To find a crystal among 13 crystals of space group P-6m2 with a minimum optical phonon frequency of 167 cm⁻¹ (within 5 cm⁻¹), I calculated candidates one at a time using r2SCAN in the unnamed plane-wave code.

Based on earlier calculations, the candidates have the following bulk modulus:

| candidate | bulk modulus (GPa) |
|---|---|
| TaMoN2 | 357 |
| Sc5GaN6 | 173 |
| WMo2C3 | 377 |
| CuRu3 | 268 |
| Ta2MoN3 | 358 |
| ZrHfNb2N4 | 296 |
| TiGa2Ag | 109 |
| HfTi2NbN4 | 292 |
| TiAl2Rh | 139 |
| K2ZnCdP2 | 37 |
| Al3Cd | 78 |
| Mo2AsN | 256 |
| ScAlBi2O6 | 160 |

For crystals of space group P-6m2, earlier results suggest that a higher bulk modulus usually comes with a higher minimum optical phonon frequency, so the choice follows that trend.

I began with Sc5GaN6 and got a minimum optical phonon frequency of 130 cm⁻¹. To bring the value up, CuRu3 is next, as its bulk modulus is higher (268 GPa). The result is 101 cm⁻¹. That moved away from the target for CuRu3, so the rule based on bulk modulus clearly has limits. Since the result is below the target, I picked WMo2C3, with a higher bulk modulus of 377 GPa, and got 167 cm⁻¹. Done: WMo2C3 gives 167 cm⁻¹, close enough to 167 cm⁻¹, after three runs.